Which of 14 films that contain cadmium has an ionisation energy of 5.81 eV, to within 0.07 eV? I answer it with PBE in VASP, one candidate after another. Here is the mean nearest-neighbour distance for each candidate, as known from earlier calculations.

| candidate | crystal structure | film | mean nearest-neighbour distance (Å) |
|---|---|---|---|
| AlInCdO4(11-20) | R3m | 6.7 Å | 1.979 |
| BeCd2Se2S(010) | Imm2 | 18.4 Å | 2.352 |
| BaCd2BiSb(11-20) | P3m1 | 9.9 Å | 3.032 |
| ZnCd2SeS2(010) | Imm2 | 4.1 Å | 2.410 |
| SrZnCdP2(0001) | – | 15 Å, Zn at the surface | 2.711 |
| MgCd2O3(10-10) | P-3m1 | 5.6 Å | 2.077 |
| Cd3Se2S(110) | – | 13 Å, S at the surface | 2.593 |
| ZnCdO2(11-20) | P3m1 | 5.2 Å | 1.985 |
| Mg2ZnCdS4(11-20) | P3m1 | 8.1 Å | 2.383 |
| Cd3TeSe2(11-20) | P3m1 | 6.7 Å | 2.669 |
| Zn4CdSe5(100) | I-4m2 | 6.2 Å | 2.465 |
| CdSO4(100) | Pmn2_1 | 9.9 Å | 1.620 |
| Zn2CdTe3(11-20) | P3m1 | 4.5 Å | 2.634 |
| CdPbTe2(11-20) | R-3m | 11.2 Å | 2.978 |

Among films that contain cadmium, a larger mean nearest-neighbour distance mostly goes with a lower ionisation energy, according to earlier results. That guides which candidate I try.

1. First comes SrZnCdP2(0001). Its ionisation energy is 4.94 eV.
2. Since the result lies below the target, I pick BeCd2Se2S(010), whose mean nearest-neighbour distance is smaller at 2.352 Å. It gives 5.40 eV.
3. A linear estimate places the target at a mean nearest-neighbour distance near 2.032 Å. Among the remaining crystals, MgCd2O3(10-10) with 2.077 Å is closest. It gives 5.55 eV.
4. The value is too low. Next is AlInCdO4(11-20), with a smaller mean nearest-neighbour distance of 1.979 Å, and it gives 6.05 eV.
5. A straight line through the last two results puts the target at a mean nearest-neighbour distance of about 2.026 Å. Of the crystals left, ZnCdO2(11-20) comes nearest (1.985 Å), and it gives 5.81 eV.

That is within the tolerance, so this is the crystal the search was for.